Exercise: setting the volume per atom of Ta2WCN2 (Amm2) by changing the biaxial strain in the (100) plane

Using PBEsol in VASP, we search for the biaxial strain in the (100) plane at which the volume per atom of Ta2WCN2 (Amm2) equals 10.86 Å³ within 0.02 Å³. In this exercise, calculations are limited to 0, +0.8, +1.6 and +2.4 %.

The calculation at 0 % comes out at 10.57 Å³. At this point the result is too low, and stretching a crystal usually gives it more volume. The search therefore continues with +1.6 %, which yields 10.85 Å³. That meets the target of 10.86 Å³ within the tolerance, and the search ends.